**Strain along [001] under uniaxial stress and the band gap of GeSnSe2S2 (Pm)**

Calculations with PBE+D3(BJ) in the unnamed plane-wave code show at which strain along [001] under uniaxial stress the band gap of GeSnSe2S2 (Pm) comes to 0.25 eV, within 0.01 eV. The available settings are 0, +0.8, +1.6 and +2.4 %. No others can be used.

The first run, at 0 %, gives 0.28 eV.

The search started from an extreme setting. That run gave a value that was too high. All remaining settings therefore lie on one side. The next choice was +0.8 %, which gave 0.25 eV.

The value falls within the tolerance. The search took two runs in all.